The search covers 10 crystals that contain zirconium, with the aim of finding a formation energy of -2.47 eV/atom (tolerance 0.10 eV/atom). Candidates were calculated one after another with PBEsol in Quantum ESPRESSO. Values of the mean nearest-neighbour distance from earlier calculations are collected below for all candidates.

```
candidate,structure,mean nearest-neighbour distance (Å)
PbZrO3,Amm2,2.0933
NaLaZr2O6,Fm-3m,2.2216
Zr4Ni7Ge6,Im-3m,2.5172
Zr2HfTiO8,C222,2.0017
ZrHfV4N6,C2/m,2.0310
CaZrHg2S4,Pc,2.5425
ZrTiO4,P-4m2,1.9828
ScZrCu2,Pm,2.6321
ZrTi2PbO6,P4/mmm,2.0769
ZrSnS4,I-4,2.4092
```

For crystals that contain zirconium, earlier results indicate that the formation energy tends to be higher when the mean nearest-neighbour distance is larger. This was used to select the next candidate.

Starting with ScZrCu2, the formation energy comes out as -0.19 eV/atom.

This is above the target, so a crystal with a smaller mean nearest-neighbour distance was chosen next: PbZrO3, whose mean nearest-neighbour distance is 2.0933 Å. It gives -2.55 eV/atom.

The result matches the target of -2.47 eV/atom within the tolerance, so this is the crystal sought.